The aim is the pressure at which Al3InP4 (Pm) has a mean nearest-neighbour distance of 2.3799 Å (tolerance 0.0010 Å). Runs were done with PET-MAD-S 1.6 in UPET 0.3.1. Only 0, 0.5, 1 and 1.5 GPa can be run, and nothing in between.

Starting at 0 GPa gives 2.3869 Å. Current result: too high. Pressure usually brings the atoms closer together, so the correction points one way, and 0.5 GPa is the next run. It gives 2.3819 Å.

The change was in the right direction but too small. A run at 1 GPa gives 2.3770 Å. Result: no match. The neighbouring settings 0.5 GPa and 1 GPa straddle 2.3799 Å, and neither is within the tolerance. 0.5 GPa is nearest, at 2.3819 Å, and a linear estimate between them places the target at about 0.70 GPa.

Below is the complete record of runs, in chronological order.

```
pressure (GPa)  mean nearest-neighbour distance (Å)
0                                            2.3869
0.5                                          2.3819
1                                            2.3770
```